## Setting the minimum direct gap of Al2Ga3InN6 (Cm) by biaxial strain in the (001) plane

At what biaxial strain in the (001) plane does the minimum direct gap of Al2Ga3InN6 (Cm) come to 2.088 eV, to within 0.009 eV? I looked for it with LDA, run in VASP 6.6.1. At the moment the only settings I can compute are -3, -1.5, 0, +1.5 and +3 %.

I started at 0 %. That gives 2.024 eV. That is too low. One run doesn't show which way to go, so I made a second one at -1.5 %. It gives 2.064 eV. A straight line through the last two runs reaches the target at about -2.4 %. The nearest available setting is -3 %, which gives 2.086 eV. This one is within the tolerance. The search is finished.